At what pressure does SiGeN2F2 (Cmmm) reach a band gap of 2.842 eV, to within 0.006 eV? Calculations with HSE06@PBE in GPAW 26.7.0 answer this. The crystal structures were relaxed beforehand with PBE+D3(BJ). Only the settings 0, 1.5, 3, 4.5 and 6 GPa are available for runs.

Starting at 0 GPa, the result is 2.758 eV. The first setting tried sits at the edge of the range, and the result was too low. Only settings on one side are left to try. 3 GPa comes next and yields 2.804 eV.

On a straight line through the two most recent points, the target would be met at about 5.5 GPa. The closest available setting, 6 GPa, gives 2.883 eV. Drawing a straight line through the last two results puts the target at roughly 4.4 GPa. We therefore run at 4.5 GPa, the closest setting available, and get 2.842 eV. The result lies within the tolerance, which ends the search after four runs.